## Finding the share of S replaced by Te at which GeS (single layer) reaches a target mean nearest-neighbour distance

Which share of S replaced by Te gives GeS (single layer) a mean nearest-neighbour distance of 2.58 Å, within 0.02 Å? Runs with PBE in VASP are carried out until this is settled. Each run must use one of the following settings: 0, 25, 50, 75 and 100 %.

Starting at 50 %, the value comes out as 2.51 Å. The value is below the target, and one run alone does not indicate the direction of change. A second run at 100 % gives 2.73 Å.

From the last two runs, a linear estimate gives about 66 %. The next run is made at 75 %, the setting closest to it, with the result 2.59 Å. This result lies within the tolerance of the target, and the search ends here.